Out of 11 crystals that contain silver, which one has a minimum direct gap of 1.2 eV (within 0.1 eV)? To find out, we calculated the minimum direct gap for the candidates one after the other, using evGW0@r2SCAN in VASP. The geometries were relaxed first, using r2SCAN, and then kept fixed for these calculations.

Here is the mean atomic mass of each candidate, which is known before the search starts.

| candidate | mean atomic mass (u) |
|---|---|
| ZnAg2SnSe3S (Cm) | 83.6 |
| Ag3PS4 (I-42m) | 60.4 |
| Ag2Te (Cmcm) | 114.4 |
| Ag4SiGeS6 (P1) | 60.4 |
| ZnAg2SnS4 (Ama2) | 66.0 |
| GaAg2BiS4 (I-42m) | 77.8 |
| AgHgSI (Pmma) | 116.9 |
| Ag2S (Cmcm) | 82.6 |
| Ga2CuAgO4 (P-6m2) | 46.9 |
| Al2CuAgO4 (P-6m2) | 36.2 |
| Ag2Se (Cmcm) | 98.2 |

Earlier results for crystals that contain silver show that those with a higher mean atomic mass mostly have a smaller minimum direct gap. We used this to guide which candidate to try.

1. The first candidate is Ag3PS4, and its minimum direct gap comes out as 2.5 eV.
2. This is too high, so next we tried a crystal with a higher mean atomic mass: Ag2Se, whose mean atomic mass is 98.2 u. It gives 1.2 eV.

Since this is within the tolerance of the target, we can stop here.